Which of 11 crystals that contain oxygen has a Young's modulus of 258.15 GPa within 9.00 GPa? The Young's modulus is calculated with PBEsol in VASP 6.6.1, one candidate at a time.

Earlier calculations give the following values of formation energy for the candidates.

| candidate | formation energy (eV/atom) |
|---|---|
| YScAlInO6 (R3) | -2.99 |
| K3IO (Pm-3m) | -1.34 |
| KLi2AsO4 (I-42m) | -1.88 |
| RbHSO4 (P2_1/c) | -1.67 |
| ScInCdO4 (R3m) | -2.14 |
| Hf2N2O (I4/mmm) | -2.34 |
| Ca2CuO3 (Immm) | -2.28 |
| TiGe2SnO8 (Cmmm) | -2.08 |
| ZrHfGe2O8 (I-4m2) | -2.69 |
| Sr3NiO4 (Pm-3m) | -2.03 |
| CaMg3O4 (Pm-3m) | -2.75 |

For crystals that contain oxygen, earlier results indicate that the Young's modulus is mostly lower where the formation energy is higher. This guides the choice.

1. First, ZrHfGe2O8 is calculated, giving 232.08 GPa.
2. A lower formation energy should raise the result, so CaMg3O4 (-2.75 eV/atom) is calculated next, giving 255.29 GPa.

The search therefore ends here, with this crystal as the one sought.